At which pressure does the lattice parameter c of NiSe (NiAs type) reach 5.149 Å, within 0.005 Å? This was determined with r2SCAN calculations in GPAW 26.7.0. Runs are restricted to 0, 2.5, 5 and 7.5 GPa.

At 0 GPa, the initial value is 5.262 Å. Given that pressure usually shortens the lattice parameters, and that the value so far is too high, the next setting is 5 GPa. It gives 5.185 Å. A straight line through the last two runs reaches the target at about 7.3 GPa. The nearest available setting is 7.5 GPa, which gives 5.152 Å. With this value inside the tolerance, the search is complete.